**Worked example: which biaxial strain in the (010) plane yields the wanted density for SnSe (Cmcm)**

We want the biaxial strain in the (010) plane at which SnSe (Cmcm) has a density of 5.953 g/cm³. A deviation of up to 0.010 g/cm³ is acceptable. The calculations use rev-vdW-DF2 in VASP. Only the settings -0.8, 0, +0.8 and +1.6 % are available for the calculations.

We begin at −0.8 %. The result is 6.216 g/cm³. We have a value that is too high. It is known that stretching a crystal usually lowers its density. That points the search toward +0.8 %. With +0.8 % we obtain 6.043 g/cm³. A straight line through the last two runs reaches the target at about +1.63 %. The nearest available setting is +1.6 %. It gives 5.958 g/cm³. This lies within the tolerance, so we are done.